The question here is at which biaxial strain in the (001) plane the density of states near the Fermi level of Cr2CoSe4 (C2/m) reaches 0.420 states/eV per atom, within 0.005 states/eV per atom. We answer it with PBEsol calculations in the unnamed plane-wave code. The settings available for a run are -1.5, 0, +1.5 and +3 %, and nothing in between.

To begin, we calculate at 0 %. The result is 0.495 states/eV per atom. That is too high, and one run does not tell us which way to go, so we try +1.5 % next. It gives 0.429 states/eV per atom. We are getting closer but are not there yet, so we continue to +3 % and obtain 0.417 states/eV per atom. This meets the target within the tolerance. The search took three runs in total.